### Adjustment of pressure to set the volume per atom of KBr (CsCl type)

At which pressure does the volume per atom of KBr (CsCl type) come to 27.170 Å³, within 0.400 Å³? Runs with PET-MAD-S 1.6 in UPET 0.3.1 were made to find out. The set of settings was fixed in advance at 0, 2, 4 and 8 GPa, so runs could be made at these values only.

A first run at 0 GPa gave 31.634 Å³. With the value so far too high, the search moved to the side indicated by the physics, because pressure lowers the volume per atom. The run at 4 GPa gave 26.890 Å³. With this the target was reached within the tolerance. The search took two runs in total. Interpolated between the runs, exactly 27.170 Å³ would have been reached at about 3.76 GPa.